Using PBEsol in VASP, I look for the pressure at which CuAgSe (Cmcm) reaches a density of 9.813 g/cm³, within 0.100 g/cm³. I can run calculations only at the following settings: 0, 10, 15 and 20 GPa.

At 0 GPa, the result is 7.244 g/cm³. The value so far is too low. Since pressure raises the density, I moved to 10 GPa, which gives 9.254 g/cm³.

The linear estimate from the last two runs is about 12.8 GPa. I run the closest setting, 15 GPa, and get 9.601 g/cm³. A straight line through the last two runs reaches the target at about 18.1 GPa. The nearest available setting is 20 GPa, which gives 9.865 g/cm³. It matches the target of 9.813 g/cm³ within the tolerance. Search complete.